Searching crystals that contain boron for a wanted formation energy

Among 12 crystals that contain boron, we are looking for one whose formation energy is -2.35 eV/atom, to within 0.09 eV/atom. Each candidate is calculated in turn with PBE in VASP.

We already know the mean atomic mass of all candidates, as the following table shows.

```
candidate   structure  mean atomic mass (u)
Cr3GaB4          Pmmm                    34
TbNi2B2          C2/c                    60
KBe2BCl2O3        R32                    21
Cr3Os5B2       P4/mbm                   113
YNi4B4       P4_2/nmc                    41
Mn7Zn5B3         Pmma                    50
PrMnB4           Pbam                    40
BaTiB2O6          R-3                    30
Co6Ge4B      P6_3/mmc                    60
TaNbB4           Immm                    53
Mn11W6B5         C2/m                    80
TmCo4B         P6/mmm                    69
```

Earlier results show that, for crystals that contain boron, the formation energy is mostly higher where the mean atomic mass is higher. This is the rule we use to pick candidates.

Starting with Mn7Zn5B3, we find a formation energy of -0.07 eV/atom. We are too high, which points to a crystal with a lower mean atomic mass. With 21 u, KBe2BCl2O3 fits, and it gives -2.36 eV/atom. This is the crystal that meets the target, found after two runs.